For GaIn3N4 (C2/m), I want to know at which biaxial strain in the (001) plane the minimum direct gap equals 1.03 eV to within 0.01 eV. I run Quantum ESPRESSO 7.5 with PBEsol at a series of settings to find out. I can only run calculations at the following settings: -1.6, -0.8, 0 and +0.8 %.

My first calculation was at 0 %. The result is 0.95 eV. This is too low. One run does not tell me which direction to go, so I made a second run at -1.6 %, which gives 1.03 eV. Since this is within the tolerance, no further runs were needed.